Calculations with PBEsol, run in GPAW, can tell us at which share of Te replaced by Se the volume per atom of Zn3CdTe4 (P-43m) comes to 27.28 Å³, within a tolerance of 0.30 Å³. The calculations can only be carried out at a fixed set of settings, namely 0, 25, 50, 75 and 100 %.

Starting at 0 %, the calculation returns 29.23 Å³. The first run already used a setting at one end of the available range, and its result came out too high. That leaves only settings on one side to try, so the next run uses 25 %. It gives 27.79 Å³. The last step went the right way but not far enough, so the next run is at 50 %, further on. It gives 26.39 Å³. No available setting hits the target. The neighbouring settings 25 % and 50 % bracket 27.28 Å³, yet both results miss it by more than the tolerance allows. The nearest is 25 %, which gives 27.79 Å³, and a linear estimate between them places the target at roughly 34 %.